Using LDA in SIESTA 5.4.2, I calculate the minimum direct gap of 11 crystals that contain aluminium one at a time until one reaches 5.0 eV within 0.2 eV. For the structures, I used the result of a relaxation with PBEsol done before these runs.

The mean atomic mass of all candidates is known beforehand. It is given in the following table.

```
candidate          mean atomic mass (u)
Y3Al4GaO12 (R3)                   31.82
Mg2Al3GaO8 (Cm)                   23.38
Y3AlN4 (R-3m)                     43.72
Al5GaSb6 (Pm)                     77.93
AlN (wurtzite)                    20.49
MgAl2O4 (Cmcm)                    20.32
Al2InSbAs2 (Imm2)                 73.40
AlGaIn2S6 (P-6m2)                 51.87
Al4AsP3 (Pm)                      34.47
YScAlN3 (P3m1)                    33.81
Y2AlInN4 (P3m1)                   46.96
```

Earlier results for crystals that contain aluminium show that those with a higher mean atomic mass mostly have a smaller value of minimum direct gap. I use this to choose the next candidate.

My first run is for YScAlN3, and the result is 1.4 eV. The result is below the target. Next is MgAl2O4, with a lower mean atomic mass of 20.32 u, which gives 5.1 eV. This is the crystal I was looking for, so the search ends here.